Using VASP with PBEsol, we search for the strain along [110] under uniaxial stress at which the volume per atom of MgIn4CdO8 (F-43m) equals 13.316 Å³ to within 0.007 Å³. We are restricted here to a fixed set of settings, namely -3, -2, -1 and 0 %.

Our starting point is 0 %. There the result is 13.408 Å³. The result is too high. Physics helps with the next choice here: stretching a crystal usually gives it more volume. Following this, we move to -2 %, which gives 13.314 Å³. This is within the tolerance, so the search ends here.